### Determination of the biaxial strain in the (10-10) plane at which GaN (wurtzite) attains a given band gap

The band gap of GaN (wurtzite) is to be brought to 1.785 eV, with a tolerance of 0.020 eV, by varying the biaxial strain in the (10-10) plane. All values are obtained from PBEsol+D3 calculations in GPAW. The crystal structures had been relaxed with r2SCAN before these calculations were made. Calculations can be carried out at the following settings only: -2, -1, 0, +1 and +2 %.

The first run, at 0 %, gives 1.966 eV.
The value exceeds the target, but one run does not show which way to go. A further run at +2 % is made, and 1.619 eV is obtained.
From a linear estimate based on the last two results, the target should be reached near +1.0 %. The run is therefore made at +1 %, the closest setting available, and 1.792 eV is obtained.
The required value, 1.785 eV, is reproduced within the tolerance, and the search is concluded.